The question is at which biaxial strain in the (001) plane the volume per atom of AgF (rock salt) reaches 15.91 Å³, within 0.02 Å³. Calculations with PBE in SIESTA are used to answer it. The accessible settings are limited to 0, +0.75, +1.5 and +2.25 %, and the answer is therefore confined to these values.

The initial run at 0 % returned 15.85 Å³. It is known that stretching a crystal usually gives it more volume. As the present value is too low, the search moved to +0.75 %, which gave 15.95 Å³. No available setting gives a result within the tolerance. The two settings on either side of the target of 15.91 Å³ are 0 % and +0.75 %, and the closer of them is +0.75 %, which gave 15.95 Å³. Linear interpolation between their results indicates a setting of about +0.45 %.